**Target band gap of Si2GeN4 (R3m): scan over share of Si replaced by Sn**

The task was to find the share of Si replaced by Sn at which the band gap of Si2GeN4 (R3m) reached 0.43 eV, within 0.10 eV. This was answered with calculations using PBE in the unnamed plane-wave code. Calculations were possible only at 0, 25, 50 and 75 %, so the search was restricted to these settings.

The first run, at 50 %, gave 1.13 eV. Because the value was too high and one run could not tell the direction, the next run was placed at 25 %. It gave 1.73 eV. A linear estimate from the last two runs put the target at about 79 %, so we ran at 75 %, the closest setting available. It gave 0.44 eV. With this result inside the tolerance, the search was complete after three runs.